Suppose we need the transverse strain of Ga2InSbAs2 (P3m1) to be −0.285 %, within 0.060 %. We find the strain along [1-100] under uniaxial stress that achieves this by calculating with PBE+D3(BJ) in SIESTA 5.4.2 at one setting after another. Keep in mind that the search is limited to the settings -2.4, -1.2, +1.2 and +2.4 %, because runs can only be carried out at these.

A first run at +2.4 % returns −0.642 %. The result so far is too low. Since a crystal that is stretched in one direction usually shrinks across it, the next setting should lie on the side that corrects this, so we ran −1.2 %, which gave 0.300 %. A straight line through the last two runs reaches the target at about +1.0 %. The nearest available setting is +1.2 %, which gives −0.319 %. The value is within the tolerance, which completes the search after three runs.